Calculations with r2SCAN+D3(BJ) in GPAW 26.7.0 are used to find the biaxial strain in the (001) plane at which Ge2CO2 (I-4m2) has a band gap of 2.015 eV, within 0.005 eV. Calculations can be carried out at -0.5, 0, +0.5 and +1 % and at no other settings.

A value of 1.985 eV results from the initial run at 0 %. The value falls short of the target. Since the direction is not known from a single run, a second run is made at -0.5 %, giving 2.016 eV. With this, 2.015 eV is reached within the tolerance, and no further setting is tried.